At which biaxial strain in the (110) plane does ScN (rock salt) have a density of 4.342 g/cm³, to within 0.008 g/cm³? Calculations with PET-OMAD-S in UPET are used to answer this. The available settings are -0.75, 0, +0.75 and +1.5 %, and runs at settings in between are not possible.

At 0 %, the first result is 4.396 g/cm³. Our value at this stage is too high, and stretching a crystal usually lowers its density. The next setting is therefore +1.5 %, with a result of 4.293 g/cm³. From the last two runs, a straight line puts the target at about +0.79 %. Closest to that is +0.75 %, with a result of 4.345 g/cm³. Here the result falls within the tolerance around the target 4.342 g/cm³, and the search ends.